Screening crystals of space group I-4 for a target bulk modulus

Among 8 crystals of space group I-4, one with a bulk modulus of 52 GPa, within 1 GPa, is sought. Calculations with HSE06 in VASP 6.6.1 are run one candidate at a time. We start from known values of the formation energy. Earlier calculations give them for all candidates, as listed below.

| candidate | formation energy (eV/atom) |
|---|---|
| Mg2SiSnAs4 | −0.41 |
| AlCdAgHgTe4 | −0.47 |
| Mg2SiPbP4 | −0.32 |
| Cd2SiGeP4 | −0.21 |
| CaMgInAgSe4 | −1.11 |
| Al2CuAuSe4 | −0.71 |
| GaInCdSiAs4 | −0.31 |
| Ga4Si2SeS | −0.31 |

We choose candidates using a trend in earlier results for crystals of space group I-4. In these, the bulk modulus is mostly higher when the formation energy is higher.

1. GaInCdSiAs4 is the first candidate. It gives 67 GPa.
2. The result is above the target. The next choice is Al2CuAuSe4, with a lower formation energy of −0.71 eV/atom. It gives 66 GPa.
3. This is too high, so the next candidate has a lower formation energy: CaMgInAgSe4, with −1.11 eV/atom. It gives 42 GPa.

The search is complete, and it found nothing. Following the search rule, the wanted crystal should have a formation energy from −1.11 eV/atom to −0.71 eV/atom. Not one of the untried candidates lies in this span. Over three runs, the closest value was 42 GPa, for CaMgInAgSe4.